**Finding a crystal with a set mean nearest-neighbour distance among crystals that contain hafnium**

Aim: among 14 crystals that contain hafnium, find one with a mean nearest-neighbour distance of 2.276 Å (tolerance 0.020 Å). Each candidate is calculated in turn with PBE, using VASP 6.6.1. The mean atomic mass of each candidate is already known:

| candidate | mean atomic mass (u) |
|---|---|
| CsScHf2O6 (Amm2) | 63.08 |
| HfTiO4 (P-4m2) | 48.39 |
| HfSiTe (P4/nmm) | 111.39 |
| HfNbO4 (P2_1) | 55.90 |
| ZrHf2TiSe8 (C222) | 93.99 |
| HfNbAlC (P-6m2) | 77.60 |
| HfSiC2 (P-4m2) | 57.65 |
| ScHf3N4 (Pm-3m) | 79.56 |
| RbHf2AlO6 (P4/mmm) | 56.54 |
| BaSrHfTiO6 (P4_2/mmc) | 54.73 |
| Hf3VB4 (Pm) | 78.71 |
| BaSrHfTiO6 (Pmmm) | 54.73 |
| Hf2TiNbO8 (C2/m) | 52.15 |
| HfSiGeS6 (P2) | 52.40 |

Guide for the search: among crystals that contain hafnium, the mean atomic mass and the mean nearest-neighbour distance have mostly risen together in earlier results, a higher mean atomic mass going with a larger mean nearest-neighbour distance.

Started with CsScHf2O6. Its mean nearest-neighbour distance comes out at 2.113 Å. Too low, so next a crystal with a higher mean atomic mass: Hf3VB4 (mean atomic mass 78.71 u), which gives 2.132 Å. Since the last result is too low, tried ZrHf2TiSe8 (a higher mean atomic mass, 93.99 u) and got 2.604 Å. A straight line through the last two results puts the target at a mean atomic mass of about 83.37 u. Nearest of those left is ScHf3N4, at 79.56 u, and it gives 2.262 Å. This crystal meets the target of 2.276 Å. Search ended after four runs.